I search 8 crystals of space group Fm-3m that contain palladium for an elastic constant C44 of 138.0 GPa, within 1.0 GPa, calculating each candidate in turn with PBEsol in the unnamed plane-wave code. Earlier calculations provide the formation energy for all candidates, as follows.

```
candidate  formation energy (eV/atom)
InPd7                          −0.236
Ba2ZrPdO6                      −2.475
Ni7Pd                           0.035
Cu7Pd                          −0.044
Sr2ZrPdO6                      −2.458
TiPd7                          −0.334
InPd6Sn                        −0.498
AlPd7                          −0.328
```

The choice follows what earlier results show for crystals of space group Fm-3m that contain palladium, namely that the elastic constant C44 tends to rise with the formation energy. For Sr2ZrPdO6, the first candidate, the elastic constant C44 comes out as 68.6 GPa. That is too low, so I take a crystal with a higher formation energy next: Ni7Pd, whose formation energy is 0.035 eV/atom. It gives 138.1 GPa. This crystal meets the target, and I end the search.